We look for a crystal with a minimum direct gap of 1.514 eV, allowing 0.080 eV, among 11 films with (11-20) faces. One candidate at a time is calculated with PBEsol+D3(BJ) in SIESTA.

Values of the mean nearest-neighbour distance for all candidates, known from earlier calculations, are given here.

| candidate | crystal structure | film | mean nearest-neighbour distance (Å) |
|---|---|---|---|
| AlInP2(11-20) | R3m | 8.1 Å | 2.3952 |
| LaAgF4(11-20) | R-3m | 6.2 Å | 2.3321 |
| CdS(11-20) | wurtzite | 8.3 Å | 2.4696 |
| ZnCdSe2(11-20) | R3m | 4.1 Å | 2.4478 |
| Zn2AsBr(11-20) | R3m | 6.1 Å | 2.4027 |
| In2S3(11-20) | R-3c | 9.9 Å | 2.5309 |
| Cd2HgS3(11-20) | P3m1 | 8.3 Å | 2.4720 |
| KBiS2(11-20) | R-3m | 6.2 Å | 2.8447 |
| RbLaF4(11-20) | R-3m | 6.2 Å | 2.3809 |
| MgHgS2(11-20) | R3m | 8.1 Å | 2.4355 |
| CdZnS2(11-20) | P3m1 | 5.9 Å | 2.3452 |

Within films with (11-20) faces, the minimum direct gap has mostly been smaller where the mean nearest-neighbour distance is larger, according to earlier results. This rule, limited to films with (11-20) faces, steers the choice of candidates.

The first calculation, for KBiS2(11-20), gives a minimum direct gap of 0.791 eV.

That is too low, so the next candidate has a smaller mean nearest-neighbour distance: In2S3(11-20), with 2.5309 Å. It gives 0.542 eV.

The rule of thumb fails for In2S3(11-20), whose result lies further from the target. Something besides the mean nearest-neighbour distance plays a part, and the search continues. Since the result lies below the target, we turn to a crystal with a smaller mean nearest-neighbour distance. This is MgHgS2(11-20), at 2.4355 Å, and it gives 1.902 eV.

Joining the last two results by a straight line, the target falls at a mean nearest-neighbour distance of roughly 2.4627 Å. Among those left, CdS(11-20) with 2.4696 Å is nearest, and its result is 2.084 eV.

The result for CdS(11-20) moved away from the target, against the rule of thumb, so the mean nearest-neighbour distance is not all that counts. The search continues. Since the result lies above the target, we turn to a crystal with a larger mean nearest-neighbour distance. This is Cd2HgS3(11-20), at 2.4720 Å, and it gives 1.522 eV.

This crystal is the one that was looked for, so the search ends here.